**Minimum direct gap across crystals that contain gallium: a targeted search**

Aim: to find which of 12 crystals that contain gallium has a minimum direct gap of 7.8 eV, within 0.2 eV. The minimum direct gap is calculated with PBE0 in VASP 6.6.1, one candidate at a time. Structural relaxation preceded these calculations and was done with PBE.

The mean atomic mass of each candidate is already known and is listed below.

| candidate | structure | mean atomic mass (u) |
|---|---|---|
| Y3Sc4GaN8 | Pm | 39.27 |
| GaInP2 | P-4m2 | 61.62 |
| AlGa2Cu3O6 | C2/m | 37.76 |
| Al3Ga2InN6 | P3m1 | 34.94 |
| Ga3AsP2 | I-4m2 | 57.67 |
| GaIn2As3 | P3m1 | 87.35 |
| ScGaCu2O4 | P-3m1 | 38.22 |
| GaF3 | R-3c | 31.68 |
| Sc2GaInN4 | Cmmm | 41.31 |
| Ga3As2P | I-4m2 | 65.00 |
| GaIn2As3 | P6_3mc | 87.35 |
| AlGaSbP | Pm | 62.36 |

The choice is guided by earlier results for crystals that contain gallium: in most of them, a higher mean atomic mass is accompanied by a smaller minimum direct gap. First to be calculated is AlGaSbP, with 1.6 eV. This is too low, so a crystal with a lower mean atomic mass is taken next: GaF3, with 31.68 u. It gives 7.8 eV. That identifies the crystal in question, and the search stops here.